Which of 16 crystals of four elements comes to a mean nearest-neighbour distance of 2.5044 Å, within 0.0300 Å, is found by calculating the candidates one after another with MACE-MPA-0 in MACE.

Each candidate comes with a known mean atomic mass, as listed here.

```
candidate     structure  mean atomic mass (u)
Nb3Al4Co3Cu2       C222                    58
Al2Ga5As5P2         R3m                    60
SrAl2B2Se7          R32                    60
CsKMnH6           F-43m                    26
AlCoCuRu           P4mm                    63
Ta2WSi4Ge          Pmm2                    91
AlGaIn2O4          P312                    49
V2Ga2Fe3Co          R3m                    58
Li8Cd4PdSn3       Pm-3m                    60
Ba2CaHf3O9         Amm2                    66
Zr2HfCrN4          P4mm                    59
HfTiV2O8             P2                    38
Zr2HfPb3S9         P3m1                    85
CaZr2SnO6        P4/mmm                    44
Zr4Al2CO           P312                    56
MgWH2O5             P-1                    32
```

Previous results for crystals of four elements point to a pattern. Those with a higher mean atomic mass tend to have a larger mean nearest-neighbour distance, and this pattern steers the search.

1. First in line is Al2Ga5As5P2, with a result of 2.4396 Å.
2. The last result lies below the target, which calls for a higher mean atomic mass. The candidate AlCoCuRu, at 63 u, yields 2.5075 Å.

With this, the target of 2.5044 Å is met within the tolerance, and the search among the crystals is over.